This section determines which biaxial strain in the (110) plane brings the strain normal to the plane of GaAlAs2 (P-4m2) to 3.3 % within 0.3 %, using GFN1-xTB in tblite. Calculations are available only at -3, -1.5, +1.5 and +3 %.

The initial run is made at +3 % and gives -3.4 %.

So far the value is too low. It is known that a crystal that is stretched in a plane usually gets thinner across it. The next run accordingly used -1.5 % and obtained 1.6 %.

A straight line through the last two runs reaches the target at about -3.0 %. The nearest available setting is -3 %, which gives 3.2 %.

The value falls within the tolerance, which ends the search after three runs.